The task is to find the thickness of a film with (100) faces that brings the ionisation energy of CaH2 (Pnma) to 5.367 eV, within 0.006 eV. Each run is a calculation with PBE in the unnamed plane-wave code. The allowed settings are 5.9, 8.9, 11.8 and 14.8 Å, and no others.

At 8.9 Å, the calculation gives 5.430 eV. The value exceeds the target. We do not yet know the direction of change, so a second run is made at 11.8 Å. The result is 5.364 eV. This is within the tolerance. The search ends here.